### NaMnPO4 (Pnma): pressure required for a given band gap

This search determined the pressure at which the band gap of NaMnPO4 (Pnma) equalled 2.979 eV within 0.001 eV, using r2SCAN in VASP. At no setting other than 0, 3, 6, 9 and 12 GPa was a run possible.

The search began at 0 GPa, where the calculation gave 2.981 eV.

At the outermost setting, the first run had returned a value above the target. The search continued on the one remaining side with 6 GPa, which gave 2.959 eV.

With the target between the values found at 0 GPa and 6 GPa, a run at 3 GPa, within that range, followed and gave 2.976 eV.

The results for the neighbouring settings 0 GPa and 3 GPa lay on either side of 2.979 eV, and both were outside the tolerance. The closest was 2.981 eV, obtained with 0 GPa. Interpolating linearly between the two results gave about 1.2 GPa for the target.